To determine which of 12 crystals with the rock-salt structure has an effective electron mass of 0.15 mₑ (tolerance 0.01 mₑ), successive r2SCAN calculations were performed in GPAW, one candidate at a time. Prior calculations have established the band gap of all the candidates, and we summarise them as follows.

```
candidate,band gap (eV)
TlF,2.29
KF,6.94
CdS,0.73
PbS,0.63
InF,1.07
PbSe,0.62
RbI,4.45
CsCl,5.50
NaCl,6.00
KI,4.61
RbBr,4.89
RbCl,5.59
```

Earlier data for crystals with the rock-salt structure suggest that the band gap and the effective electron mass vary together: where the band gap is larger, the effective electron mass is mostly larger as well. The choice of candidates followed this pattern.

The first candidate, RbBr, gave an effective electron mass of 0.39 mₑ.

The result lies above the target. The next candidate, PbSe, has a smaller band gap (0.62 eV) and gave 0.15 mₑ.

This crystal thus satisfies the target of 0.15 mₑ and concludes the search.